# Finding the share of In replaced by Sb that gives InAu3 (Pmmn) a chosen density

Using PBEsol in the unnamed code, we look for the share of In replaced by Sb that brings the density of InAu3 (Pmmn) to 15.993 g/cm³, within 0.050 g/cm³. The runs can only be made at the following settings: 0, 25, 50, 75 and 100 %.

At 0 %, the first run gives a value of 16.364 g/cm³. The first run was made at an extreme setting, and the result was above the target. This leaves settings on one side only. We therefore try 25 % next and obtain 16.167 g/cm³. The last two runs define a straight line, which crosses the target at about 47 %. At 50 %, the nearest available setting, the result is 16.006 g/cm³. That is close enough to 15.993 g/cm³, and no further runs are needed.